### Searching crystals of three elements for a wanted Debye temperature

Our question: which of 12 crystals of three elements has a Debye temperature of 296 K, within 20 K? We calculate the Debye temperature for one candidate at a time, with PBEsol in the unnamed code.

Each candidate's volume per atom is known from earlier calculations. The table lists them.

| candidate | volume per atom (Å³) |
|---|---|
| Mo2GeC (P-6m2) | 12.695 |
| NiAu2Sn (P4/mmm) | 16.408 |
| GaAg2Au (P-6m2) | 16.571 |
| Ge3Sn2C (P3m1) | 22.261 |
| KCdF3 (cubic perovskite) | 16.863 |
| TaNbC2 (P-3m1) | 11.569 |
| PdPtCl4 (Pc) | 24.151 |
| CdNi3N (Pm-3m) | 10.950 |
| ScGaO3 (R32) | 10.633 |
| Cd6SeS5 (P31m) | 25.245 |
| Ta2MoN3 (P-62m) | 11.019 |
| NaBiO3 (C2/m) | 15.223 |

Among crystals of three elements, a larger volume per atom mostly goes with a lower Debye temperature. This guides our choice.

The first candidate is Mo2GeC. Its Debye temperature comes out at 582 K.

Too high, so the next pick has a larger volume per atom. That is Ge3Sn2C, at 22.261 Å³, and it comes out at 300 K.

We have found the crystal we were looking for. The search is over.